Which crystal fits? A target band gap among crystals of space group C2/m

There are 15 crystals of space group C2/m to choose from. We look for one with a band gap of 2.77 eV, within 0.10 eV. The band gap is calculated with PBE in Quantum ESPRESSO 7.5, one candidate at a time. The crystal structures were relaxed beforehand with PBEsol.

The table below lists the candidates with their known mean atomic mass.

```
candidate	mean atomic mass (u)
ScAlBi2O6	58.59
YHf	133.70
VPt2Te2Se4	112.47
HfTiO4	48.39
Rb4PdPtC4	69.14
Zr6As5C	77.83
Zn13Fe	64.70
Sc5In2N7	39.46
Fe2Pd	72.70
Ga2In3N5	55.39
Sc2AlGaInN5	37.15
Pb5TeSe4	147.95
LiNbO3	29.57
Bi4PIO4	105.78
Y2Si2O7	31.45
```

For crystals of space group C2/m, earlier results link two properties. A higher mean atomic mass mostly comes with a smaller band gap. We pick candidates with this in mind.

First comes Bi4PIO4. The calculated band gap is 0.32 eV. We are below the target. Next is HfTiO4, with a lower mean atomic mass of 48.39 u. Its result is 2.83 eV. This is the crystal we were looking for. The search stops here.